## Screening films with (010) faces for a given ionisation energy

The aim is to find which of 11 films with (010) faces has an ionisation energy of 4.821 eV, within 0.060 eV. The ionisation energy is calculated with PBE+D3(BJ) in CP2K 2026.2, one candidate at a time. The atomic positions and cell shapes were optimized in advance with another method, PBE. From earlier calculations, the band gap is known for every candidate. The values are shown below.

```
candidate         crystal structure    film  band gap (eV)
Al3Ga2Sb5(010)                   Cm   4.4 Å           1.26
Ba3Zn2As4(010)                 C2/m   4.5 Å           0.38
AlGa2InP4(010)                   Cm   4.0 Å           2.03
Mg2ZnO3(010)                   C2/m   4.5 Å           0.79
Ga2In3As5(010)                   Cm   8.5 Å           0.92
Ga4InSb2As3(010)               Imm2   8.5 Å           0.36
SiO2(010)                        Cc  13.2 Å           1.49
Mg3Zn2O5(010)                  Immm   4.3 Å           2.27
Mg3ZnO4(010)                   C2/m   4.5 Å           0.47
Al3SbAsP(010)                  Imm2   4.1 Å           1.40
GaIn2AsP2(010)                 Imm2   4.2 Å           1.17
```

In earlier results for films with (010) faces, those with a larger band gap mostly had a higher ionisation energy. The search relies on this trend when choosing candidates. The calculation for Mg3Zn2O5(010), the first candidate, gives 5.222 eV. This is too high, so the next candidate should have a smaller band gap: SiO2(010), with 1.49 eV. It gives 6.554 eV. The value for SiO2(010) runs against the expected trend and lies further from the target. Other factors besides the band gap play a part, and the search continues. Since the result is above the target, a crystal with a smaller band gap is chosen next. This is Ga4InSb2As3(010), whose band gap is 0.36 eV, and its result is 4.499 eV. Drawing a straight line through the two most recent results points to a band gap near 0.54 eV. Among the crystals left, Mg3ZnO4(010), at 0.47 eV, is nearest, and its result is 4.212 eV. Here the rule of thumb fails: Mg3ZnO4(010) moves the result away from the target. The band gap alone cannot predict the outcome, so the search proceeds. Since the result is below the target, a crystal with a larger band gap is chosen next. This is Ga2In3As5(010), whose band gap is 0.92 eV, and its result is 4.811 eV. Since this result is within the tolerance of the target value, the search among the candidates is complete.